## Setting the share of In replaced by Al to hit a target formation energy for In3P2N (Pm)

The formation energy of In3P2N (Pm) should come to −0.6687 eV/atom, within 0.0300 eV/atom. I searched for the share of In replaced by Al that does this, using PBEsol in Quantum ESPRESSO 7.5. We can only run it at 0, 33.3, 66.7, 83.3 and 100 %.

The starting point was 33.3 %, which gave −0.2302 eV/atom.

The value was too high. With one point I didn't know the direction, so I tried 83.3 %. That gave −0.5597 eV/atom.

A linear estimate from the last two runs puts the target near 100 %. I used 100 %, the closest setting available. The result was −0.6892 eV/atom.

This lies within the tolerance of the target. The search took three runs.